Among 13 crystals of three elements, the aim is to find a crystal with a volume per atom of 13.49 Å³, within 0.60 Å³. Each candidate is calculated in turn, using r2SCAN in VASP.

The mean atomic mass of every candidate is already known and is listed in the table below.

```
candidate                   mean atomic mass (u)
Ti3MoSi4 (Pm)                                 44
ScNi2Si2 (I4/mmm)                             44
HfGeO4 (P4/mmm)                               53
LaAl8Cu4 (I4/mmm)                             47
ZnGa2S4 (I-4)                                 48
V2AlN (P6_3/mmc)                              36
LaAlSe3 (cubic perovskite)                    81
K2BrCl (P4/mmm)                               48
SrCd2Si2 (P-3m1)                              74
Cr2AlGe (P6_3/mmc)                            51
AlGaH6 (Imma)                                 13
YSc5N6 (C2/m)                                 33
SrZn2Sb2 (P-3m1)                              92
```

Earlier results for crystals of three elements indicate that a higher mean atomic mass mostly goes with a larger volume per atom, and the workflow uses this to choose among the candidates.

1. For YSc5N6, the first crystal calculated, the volume per atom is 12.01 Å³.
2. This is too low, so the next candidate should have a higher mean atomic mass. The choice is V2AlN, whose mean atomic mass is 36 u, and it gives 11.49 Å³.
3. Here the rule of thumb fails: V2AlN moves the result away from the target, showing that the mean atomic mass alone does not determine it. The workflow continues with another candidate. Since the result lies below the target, a crystal with a higher mean atomic mass is taken next: ScNi2Si2, at 44 u, which gives 13.74 Å³.

This crystal is therefore the one the search was looking for, and the search ends after three runs.